For Sr2ZrHfO6 (P2_1/c), the biaxial strain in the (001) plane giving a volume per atom of 14.16 Å³ within 0.02 Å³ is searched for, using PBE as implemented in VASP. The settings considered here are restricted to 0, +0.8, +1.6 and +2.4 %.

An initial run is made at +1.6 % and results in 14.30 Å³. It is known that stretching a crystal usually gives it more volume. With the current value too high, the calculation was therefore repeated at +0.8 %, which yielded 14.16 Å³. The target is thus reached within the tolerance, and the search was completed after two runs.